## Finding a crystal with a given minimum direct gap among crystals that contain selenium

The question is which of 12 crystals that contain selenium has a minimum direct gap of 0.748 eV, within 0.030 eV. It is answered by calculating the minimum direct gap of the candidates one by one, with LDA in GPAW with local orbitals. For the relaxation of the crystal structures, which was done before these calculations, r2SCAN+rVV10 had been used. Each candidate has a known mean atomic mass, and these values are listed in the following table.

| candidate | mean atomic mass (u) |
|---|---|
| Ge4Te3Se (Pm) | 94.0 |
| Ge2TeSe (Pmc2_1) | 88.0 |
| Sc2Ge2Se5 (P-3m1) | 70.0 |
| Ga2SeS (P-6m2) | 62.6 |
| Pb4TeSe2S (Pm) | 143.3 |
| Mn2P2Se3S3 (R3) | 50.5 |
| Pb8Te3Se4S (Pm) | 149.3 |
| Ge4Te2SeS (Pm) | 82.1 |
| Pb2TeSe (Pmn2_1) | 155.2 |
| Ge2Bi2Se5 (P-3m1) | 106.5 |
| Ge2Sn2Te3Se (Pm) | 105.6 |
| Pb4Te2SeS (Pm) | 149.4 |

For crystals that contain selenium, the mean atomic mass and the minimum direct gap have mostly moved in opposite directions in earlier results: a higher mean atomic mass went with a smaller minimum direct gap. The next candidate is chosen on this basis. To begin with, the minimum direct gap of Ge4Te3Se is calculated. It is 0.476 eV. The value is too low. The next candidate is therefore Mn2P2Se3S3, whose mean atomic mass of 50.5 u is lower, and 1.048 eV is found for it. A straight line through the last two results puts the target at a mean atomic mass of about 73.3 u. Of the remaining candidates, Sc2Ge2Se5 comes nearest, with 70.0 u, and gives 0.744 eV. The crystal that was sought has thus been found.